### Matching a wanted Fermi velocity within crystals of space group P3m1

We search 9 crystals of space group P3m1 for a Fermi velocity of 5.782 ×10⁵ m/s, within 0.100 ×10⁵ m/s, running PBE in GPAW on a single candidate at each step. All calculations use structures relaxed beforehand with PBEsol. The table below lists the known mean atomic mass for every candidate.

| candidate | mean atomic mass (u) |
|---|---|
| CoCuAg | 77 |
| AuBiSe2 | 141 |
| GaAgSO | 56 |
| HfMoN | 96 |
| TaVC | 81 |
| MgCuNF | 30 |
| AlCoCu2 | 53 |
| BeGeSb2 | 81 |
| TaWC | 126 |

The choice follows a trend in earlier results for crystals of space group P3m1: where the mean atomic mass is higher, the Fermi velocity is mostly higher as well.

We start with GaAgSO, which gives 2.549 ×10⁵ m/s. To bring the result up toward the target, we choose a higher mean atomic mass: TaWC with 126 u, giving 6.738 ×10⁵ m/s. The result lies above the target. We move to a lower mean atomic mass and take HfMoN (96 u), which yields 5.718 ×10⁵ m/s. This meets the target of 5.782 ×10⁵ m/s, and the search stops after three runs.